Biaxial strain in the (110) plane as a control parameter for the mean nearest-neighbour distance of Sn (diamond)

The mean nearest-neighbour distance of Sn (diamond) was calculated with GPAW 26.7.0 at the r2SCAN level for several values of the biaxial strain in the (110) plane, until a value of 2.854 Å was reached within 0.001 Å. The search is limited to the values 0, +0.75, +1.5 and +2.25 %, at which calculations can be performed.

A value of 2.837 Å resulted from the initial run at 0 %.

The value obtained so far was too low. Since stretching a crystal usually moves its atoms apart, the search moved to +1.5 %, which gave 2.850 Å.

The target is reached at about +1.96 % according to a straight line through the last two results. At +2.25 %, the closest available setting, 2.856 Å was found.

The target of 2.854 Å falls between the results obtained with +1.5 % and +2.25 %, which are neighbouring settings, yet neither result lies within the tolerance. The nearer value, 2.856 Å, corresponds to +2.25 %. An estimate of approximately +2.00 % is obtained by linear interpolation.

All runs described above are listed in the following table in the order in which they were performed.

| strain (%) | mean nearest-neighbour distance (Å) |
|---|---|
| 0 | 2.837 |
| 1.5 | 2.850 |
| 2.25 | 2.856 |